For ZrTiSi3Ge (C2), we seek the strain along [001] under uniaxial stress at which the mean nearest-neighbour distance comes to 2.641 Å within 0.002 Å, using PBEsol calculations in GPAW. Calculations are available only at 0, +1.2, +2.4 and +3.6 %, so the answer must be chosen from these settings.

In the first run, at 0 %, the value obtained is 2.609 Å. Because stretching a crystal usually moves its atoms apart, a value that is too low calls for a move to +1.2 %. That setting gives 2.622 Å. The last two points, joined by a straight line, meet the target at roughly +3.0 %. The closest available setting is +2.4 %, with a result of 2.633 Å. A straight line through the last two runs reaches the target near +3.3 %. The nearest available setting, +3.6 %, gives 2.641 Å. This meets the target of 2.641 Å within the tolerance, and no further runs are needed.